Calculations with revPBE+D3(BJ) in CP2K, made for one candidate at a time, are used to identify which of 16 crystals of three elements has a minimum direct gap of 0.971 eV, within 0.100 eV.

Known from earlier calculations, the formation energy of the candidates is as follows.

```
candidate         structure  formation energy (eV/atom)
RbAgO                P4/nmm                     -0.1977
TlBiI4                 Cmmm                     -0.7721
Zn5TeSe4              I-4m2                     -0.5766
Cd2As2O7               C2/m                     -0.9838
K5NaSe3               P-62m                     -0.9686
Bi2Te2S                 R3m                     -0.3231
TlAsI4                 Cmmm                     -0.5962
Cd4Te3Se              P-43m                     -0.3425
Zn3CdF8                C2/m                     -2.1392
GaCuS2                I-42d                     -0.7145
RbNaO                P4/nmm                     -0.8446
Mg2As2O7               C2/m                     -1.6018
Si2GeN4                  Cc                     -0.7605
CsPbBr3    cubic perovskite                     -1.5396
Mg5TeSe4              I-4m2                     -1.0695
MgCdS2               P4/mmm                     -1.1851
```

For crystals of three elements, earlier results indicate that the minimum direct gap is mostly smaller where the formation energy is higher. This trend guides the choice. The first candidate is RbNaO, with a calculated minimum direct gap of 1.081 eV. The value is above the target. Moving to a higher formation energy, the search turns to Si2GeN4 (-0.7605 eV/atom), which gives 3.637 eV. The rule of thumb fails for Si2GeN4, whose result moved away from the target, indicating that the formation energy does not account for everything. More candidates follow. Because the last result is too high, RbAgO is chosen next for its higher formation energy, -0.1977 eV/atom. It yields 0.608 eV. The last two results, on a straight line, point to a formation energy near -0.2651 eV/atom. Among the candidates not yet calculated, Bi2Te2S (-0.3231 eV/atom) lies nearest and gives 0.521 eV. With Bi2Te2S, the value moves away from the target despite the rule of thumb, so the formation energy cannot be all that counts. The search proceeds. A lower formation energy is needed after this low result, and TlAsI4, at -0.5962 eV/atom, is calculated next, giving 0.570 eV. Because the last result is too low, GaCuS2 is chosen next for its lower formation energy, -0.7145 eV/atom. It yields 0.942 eV. The result matches the target of 0.971 eV within the tolerance, so this is the crystal that was looked for.